### Screening selenium vacancies for a set value of defect formation energy

We look for a crystal among 8 selenium vacancies with a defect formation energy of 2.06 eV, to within 0.07 eV. Each run covers one candidate, with rev-vdW-DF2 in CP2K.

The maximum shift of a host atom of each candidate is known from earlier calculations:

```
candidate,crystal structure,defect,max. shift of a host atom (Å)
NbMoTeSe3,P3m1,"Se vacancy (site 2 of 3), +0.8% biaxial strain in the (0001) plane, cell of 23 atoms",0.263
ZrPtTeSe3,P3m1,"Se vacancy (site 2 of 3), cell of 23 atoms",0.164
In2SeS,R3m,"Se vacancy, cell of 27 atoms",0.362
WMoSe4,P-6m2,"Se vacancy (next to 3 Mo), cell of 23 atoms",0.057
Ge2Sb2Se5,–,"Se vacancy (next to 3 Ge and 3 Sb), sheet, cell of 35 atoms",0.282
HfWSe2S2,P3m1,"Se vacancy (next to 3 W), cell of 23 atoms",0.120
WMoTe2Se2,P-6m2,"Se vacancy, cell of 23 atoms",0.072
WMoSe3S,P3m1,"Se vacancy (site 3 of 3), cell of 23 atoms",0.082
```

Earlier results for selenium vacancies show that those with a larger maximum shift of a host atom mostly have a lower defect formation energy. This guides the choice.

The Se vacancy in HfWSe2S2 comes first and gives 3.73 eV. The result is above the target, so the next candidate has a larger maximum shift of a host atom. The Se vacancy in In2SeS, at 0.362 Å, gives 1.92 eV. Below target. The next candidate, the Se vacancy in Ge2Sb2Se5, has a smaller maximum shift of a host atom of 0.282 Å and gives 2.05 eV. This crystal is therefore the one looked for. Search complete after three runs.